Setting strain along [0001] under uniaxial stress to reach a chosen volume per atom in GaInBP3 (P3m1)

At which strain along [0001] under uniaxial stress does the volume per atom of GaInBP3 (P3m1) reach 18.59 Å³, within 0.01 Å³? This is determined here through PBEsol calculations in VASP 6.6.1. Results can be obtained at -3, -2, -1 and 0 %. Intermediate or additional settings are not available.

The first run, at 0 %, gives 18.77 Å³.

At this stage the result is too high. It is known that stretching a crystal usually gives it more volume. The search therefore moves to −2 %, where the value is 18.59 Å³. This lies within the tolerance, and the search ends here.